Goal: find one of 13 films with (110) faces with an ionisation energy of 6.0 eV, within 0.1 eV. Candidates are calculated one by one with LDA in Quantum ESPRESSO. Before these calculations, all structures had been relaxed with PBE.

Earlier calculations give the band gap of every candidate. The values are listed below.

| candidate | crystal structure | film | band gap (eV) |
|---|---|---|---|
| CsKI2(110) | – | 11 Å, K at the surface | 3.08 |
| Cd2SeS(110) | – | 9 Å, S at the surface | 1.16 |
| AgGaS2(110) | I-42d | 8.2 Å | 1.46 |
| YScN2(110) | P4/mmm | 4.7 Å | 0.32 |
| CsI(110) | – | 11 Å, Cs at the surface | 3.27 |
| PbSe(110) | rock salt | 8.8 Å | 1.04 |
| HfC(110) | zinc blende | 7.1 Å | 0.28 |
| CsRbI2(110) | – | 11 Å, Rb at the surface | 3.13 |
| InAs(110) | – | 9 Å, As at the surface | 0.66 |
| MgO(110) | rock salt | 6.0 Å | 1.96 |
| Cd2TeSe(110) | – | 9 Å, Te at the surface | 1.04 |
| AlB2P3(110) | Cmc2_1 | 10.3 Å | 0.99 |
| CsTlI2(110) | – | 11 Å, Tl at the surface | 2.65 |

Earlier results for films with (110) faces show that those with a larger band gap mostly have a higher ionisation energy. This guides the choice.

We start with Cd2TeSe(110). It gives 5.4 eV.

This falls short. The next candidate, AgGaS2(110), has a larger band gap of 1.46 eV. Its result is 6.2 eV.

A straight line through the last two results puts the target at a band gap of about 1.35 eV. Among those left, Cd2SeS(110) comes nearest (1.16 eV). It gives 6.1 eV.

With 6.1 eV, Cd2SeS(110) meets the target of 6.0 eV. The search used three runs.